The question here is which of 14 films with (010) faces has an electron affinity of 4.50 eV, within 0.08 eV. The electron affinity is calculated for one candidate at a time with PBE in GPAW. As a starting point, the workflow draws on earlier calculations of the mean nearest-neighbour distance, listed here for every candidate.

| candidate | crystal structure | film | mean nearest-neighbour distance (Å) |
|---|---|---|---|
| Cd4SeS3(010) | Cm | 4.2 Å | 2.490 |
| AlGaInAs3(010) | Imm2 | 8.3 Å | 2.508 |
| Zn2CdO3(010) | Imm2 | 5.1 Å | 1.944 |
| BeCd2Se2S(010) | Imm2 | 18.4 Å | 2.350 |
| SnO2(010) | Pbcn | 11.7 Å | 2.031 |
| SnSiO4(010) | Cmmm | 13.0 Å | 1.868 |
| LiAg3Br4(010) | C2/m | 6.1 Å | 2.648 |
| Mg2Cd3Te4Se(010) | Cm | 4.6 Å | 2.686 |
| ZrHfSeO3(010) | – | 10 Å, Se at the surface | 2.216 |
| CuBiTeSe(010) | Pmc2_1 | 8.7 Å | 2.535 |
| Zn3CdHg2Se6(010) | Cm | 12.7 Å | 2.504 |
| HfTiS4(010) | Pc | 12.4 Å | 2.400 |
| SnS(010) | Pnma | 4.0 Å | 2.557 |
| AlInCu2O4(010) | C2/m | 6.2 Å | 1.885 |

The choice is guided by earlier results for films with (010) faces, where the electron affinity is mostly smaller when the mean nearest-neighbour distance is larger.

Starting the search, Mg2Cd3Te4Se(010) is calculated first and gives 3.42 eV.

With the last result too low, BeCd2Se2S(010) is chosen next for its smaller mean nearest-neighbour distance of 2.350 Å. Its calculation gives 4.17 eV.

Drawing a straight line through the two most recent results places the target near a mean nearest-neighbour distance of 2.202 Å. The nearest remaining crystal is ZrHfSeO3(010), at 2.216 Å, which yields 4.52 eV.

This crystal satisfies the target within the tolerance, which ends the search after three runs.